## Finding the biaxial strain in the (001) plane at which LaCo2B2 (I4/mmm) reaches a target mean nearest-neighbour distance

For LaCo2B2 (I4/mmm), the biaxial strain in the (001) plane is sought at which the mean nearest-neighbour distance comes to 2.1978 Å, with a tolerance of 0.0020 Å. Each run is a PBEsol calculation in VASP 6.6.1. Calculations are available only at -0.8, 0, +0.8 and +1.6 %.

At 0 %, the starting point, the value is 2.1828 Å. It is known that stretching a crystal usually moves its atoms apart. Given a result that is too low, the search continued with +1.6 %, which gave 2.2012 Å. The target lies between the results at 0 % and +1.6 %, so the next run is made at +0.8 %, which lies between them. It gives 2.1919 Å. The neighbouring settings +0.8 % and +1.6 % give results on either side of 2.1978 Å, both outside the tolerance. No setting in the search satisfies it. The best available is +1.6 %, with 2.2012 Å, while a linear estimate puts the target at about +1.31 %.